The goal is a volume per atom of 25.12 Å³ for ZnCdSe2 (R3m), within 0.30 Å³. We look for the share of Se replaced by Te that gives it. The runs use Stillinger-Weber in LAMMPS 22 Jul 2025. Nothing between the listed points is computed. The available settings are 0, 25, 50, 75 and 100 %.

Start with 100 %. The value comes out at 31.02 Å³. With the extreme setting yielding an excessive value in the first run, the remaining candidates all lie on a single side. The subsequent calculation at 75 % returns 29.56 Å³. The trend is right. We just need more of it, so we run at 25 %. That gives 26.51 Å³. Draw a straight line through the last two runs. It hits the target at about 2 %. The nearest setting we can use is 0 %, and it gives 25.08 Å³. This is close enough to 25.12 Å³. We are done, after four runs.